Which of 12 films with (10-10) faces has a surface energy of 2.09 J/m², within 0.08 J/m²? We calculated the surface energy with PET-OMat-S in UPET 0.3.1, one candidate at a time. The following table gives the mean nearest-neighbour distance of the candidates, taken from earlier calculations.

```
candidate       crystal structure    film  mean nearest-neighbour distance (Å)
CoPt(10-10)                  R-3m   5.5 Å                                 2.50
ScAgGe(10-10)               P-62m  15.7 Å                                 2.72
ZnS(10-10)                 P6_3mc   6.7 Å                                 2.26
HfGaCo(10-10)               P-62m  17.9 Å                                 2.54
MgSiN2(10-10)                R-3m   4.1 Å                                 1.84
ZrHf2C3(10-10)              P-3m1   5.7 Å                                 2.13
MnSb(10-10)             NiAs type   7.1 Å                                 2.68
CoCuSn2(10-10)              P-3m1   6.9 Å                                 2.54
Hf3CN2(10-10)               P-3m1   8.3 Å                                 2.14
TiTaAlC(10-10)              P-3m1  10.7 Å                                 2.28
AlN(10-10)               wurtzite  10.7 Å                                 1.85
Ti2Ga(10-10)             P6_3/mmc   7.8 Å                                 2.61
```

For films with (10-10) faces, earlier results indicate that the surface energy is mostly lower where the mean nearest-neighbour distance is larger. The search made use of this relation. The first candidate, Ti2Ga(10-10), gives a surface energy of 1.98 J/m². With the value below the target, the search moved to HfGaCo(10-10), a crystal with a smaller mean nearest-neighbour distance (2.54 Å), which gives 1.96 J/m². The outcome for HfGaCo(10-10) does not follow the rule of thumb, suggesting that the mean nearest-neighbour distance accounts for only part of the variation. To raise the result, we selected a crystal with a smaller mean nearest-neighbour distance: CoPt(10-10), at 2.50 Å. Its calculation yields 2.13 J/m². As this value matches the target within the tolerance, the search ends with this crystal, after three runs in total.